The task is to find the pressure that brings the density of AgAsSe2 (R-3m) to 6.742 g/cm³, within 0.009 g/cm³. Each run is a calculation with r2SCAN in VASP 6.6.1. Runs are possible only at the settings 0, 0.5, 1, 1.5 and 2 GPa.

The first run is at 0 GPa. It gives 6.608 g/cm³.

Physics helps here: pressure raises the density. The current value is too low. So we move to 1 GPa. Its result is 6.698 g/cm³.

A linear estimate from the last two runs gives about 1.49 GPa. The nearest setting we can use is 1.5 GPa. There the value is 6.741 g/cm³.

This is within the tolerance. The search ends here.

The table below lists all runs described above. They appear in the order in which they were made.

\begin{tabular}{lr}
\hline
pressure (GPa) & density (g/cm³) \\
\hline
0 & 6.608 \\
1 & 6.698 \\
1.5 & 6.741 \\
\hline
\end{tabular}